Goal: among 13 crystals that contain carbon, one with a formation energy of -0.7300 eV/atom, within 0.0700 eV/atom. Candidates run one by one with PBE in CP2K.

The table gives the volume per atom of each candidate, taken from earlier calculations.

| candidate | structure | volume per atom (Å³) |
|---|---|---|
| MoSiC2 | R3m | 11.771 |
| ZrC | rock salt | 13.171 |
| Si4Ge2SnC | Cm | 20.097 |
| NbSi4C5 | P3m1 | 11.290 |
| HfTa2C3 | P-3m1 | 11.440 |
| LiPb2C4 | Amm2 | 21.601 |
| Ta2Mo2CN3 | C2/m | 10.413 |
| LaScB4C4 | P4/m | 10.590 |
| TaWC2 | Pmm2 | 10.948 |
| Hf3AlC | Cmcm | 17.426 |
| Si3Pb4C | P3m1 | 28.510 |
| ZrTaC2 | P3m1 | 12.054 |
| Si5Pb3C4 | P3m1 | 17.874 |

Earlier results for crystals that contain carbon show that those with a larger volume per atom mostly have a higher formation energy. This guides the choice.

Run 1 is ZrC, with formation energy at -0.9393 eV/atom. The value lies below the target, and a candidate with a larger volume per atom is taken: Hf3AlC (17.426 Å³), which gives -0.6749 eV/atom. Done: Hf3AlC gives -0.6749 eV/atom, in two runs.